## KNa2Sb (Heusler): finding the pressure that gives a chosen band gap

The question is which pressure gives KNa2Sb (Heusler) a band gap of 2.63 eV, to within 0.04 eV. I answered it with PBE0@PBE calculations in GPAW. All structures had been relaxed with PBEsol before these runs. Runs are only available at 0, 1.5, 3 and 6 GPa.

A first run at 0 GPa gives 2.02 eV. Since the starting run used an extreme setting and fell short, everything left lies on one side of it. 1.5 GPa is next and gives 2.36 eV. A linear estimate from the last two runs points to about 2.7 GPa, so I ran the nearest setting, 3 GPa: 2.64 eV. Close enough to 2.63 eV, so that ends the search after three runs.